The aim was to identify, among 9 crystals that contain rhenium, a crystal whose maximum zone-centre phonon frequency without LO shift is 711.3 cm⁻¹ to within 7.0 cm⁻¹, with each candidate calculated in turn by optB88-vdW in CP2K. The following table lists the mean atomic mass, already known, for each of the candidates.

| candidate | mean atomic mass (u) |
|---|---|
| TaReS4 (P-6m2) | 82.6 |
| ReTeS (R3m) | 115.3 |
| ReTeS (P6_3mc) | 115.3 |
| ReTe2 (P6_3/mmc) | 147.1 |
| ReO3 (ReO3 type) | 58.6 |
| ReWSe2S2 (P-6m2) | 98.7 |
| ReSeS (R3m) | 99.1 |
| ReSnS4 (P-6m2) | 72.2 |
| ReMoTe4 (Cm) | 132.1 |

In earlier results for crystals that contain rhenium, crystals with a higher mean atomic mass mostly had a lower maximum zone-centre phonon frequency without LO shift, which guides the selection here.

We began with ReSnS4, whose maximum zone-centre phonon frequency without LO shift comes out as 390.2 cm⁻¹. Being too low, this led us to a candidate with a lower mean atomic mass, namely ReO3 (58.6 u), for which the calculation gives 709.2 cm⁻¹. Since this lies within the tolerance, this crystal is the one that was looked for, and two runs were needed in all.